The biaxial strain in the (001) plane giving VIr (P4/mmm) a Fermi velocity of 4.60 ×10⁵ m/s (within 0.03 ×10⁵ m/s) is sought. Each run uses WC in FLEUR MaX-R8.1. Geometry from a prior relaxation with PBEsol. Runs are available only at -0.75, 0, +0.75 and +1.5 %.

Run 1, at +1.5 %: 4.25 ×10⁵ m/s.
Result of the first run is below the target. That run already sat at the limit of the range, so the search can only move one way. +0.75 % gives 4.41 ×10⁵ m/s.
A line through the last two results gives about -0.14 %. Nearest setting is 0 %, result 4.52 ×10⁵ m/s.
Estimate by straight line: -0.55 %. Next run at -0.75 %: 4.66 ×10⁵ m/s.
Result: no setting qualifies. Closest is -0.75 % with 4.66 ×10⁵ m/s. The target of 4.60 ×10⁵ m/s lies between the values for -0.75 % and 0 %, two neighbouring settings, and interpolating linearly between them places it at about -0.43 %.